I ask at which biaxial strain in the (001) plane the volume per atom of Mg6CdFeO8 (P4/mmm) reaches 10.59 Å³, within 0.01 Å³, and answer this with PET-OMat-S calculations in UPET 0.3.1. Calculations were feasible at -0.5, 0, +0.5 and +1 % and at no other setting.

I begin at 0 %, where I find 10.47 Å³. At this point my result was too low. It is known that stretching a crystal usually gives it more volume, so the next setting I chose was +0.5 %, and it yielded 10.53 Å³. The last two runs, joined by a straight line, put the target at roughly +1.00 %. At +1 %, the nearest available setting, I find 10.60 Å³. This matches the target of 10.59 Å³ within the tolerance, so I stopped the search after three runs.